Search log for Al2GaB3N6 (Amm2): which pressure gives a minimum direct gap of 1.95 eV, with a tolerance of 0.01 eV? Each point is an LDA calculation in CP2K. Only 0, 1, 2, 3 and 4 GPa are available as settings for the runs.

First run at 3 GPa: 1.88 eV.

This falls short of the target, but a single result does not fix the direction, so the second calculation is placed at 2 GPa. It comes out at 1.94 eV.

This meets the tolerance. Search finished.